The aim was to find the biaxial strain in the plane normal to [001] that brings the volume per atom of SrCo2Ge2 (I4/mmm) to 17.21 Å³, within 0.03 Å³. The calculations used PBEsol in the unnamed code. Runs can be performed at -3.99, -0.31, 0 and +2.25 %, and at no other setting.

A first calculation at 0 % yielded 16.90 Å³. So far the result is too low. It is known that stretching a crystal usually gives it more volume. The search therefore moves to +2.25 %. There the value is 17.22 Å³. This meets the tolerance. In total, the search required two runs.